Search for the biaxial strain in the (0001) plane that gives MnB2 (P6/mmm) the wanted mean nearest-neighbour distance

The aim is to find the biaxial strain in the (0001) plane at which MnB2 (P6/mmm) has a mean nearest-neighbour distance of 1.933 Å (within 0.002 Å), using PBEsol calculations carried out with GPAW 26.7.0. At 0, +0.75, +1.5 and +2.25 %, and at no other setting, runs could be performed.

A value of 1.911 Å is obtained in the first run, at +0.75 %.

So far the result is too low, and stretching a crystal usually moves its atoms apart. The search therefore moves to +1.5 %, where the value is 1.922 Å.

From a straight line through the two most recent results, the target should be met at roughly +2.25 %. At +2.25 %, the nearest available setting, the result is 1.932 Å.

That is close enough to 1.933 Å, and the search concludes after three runs.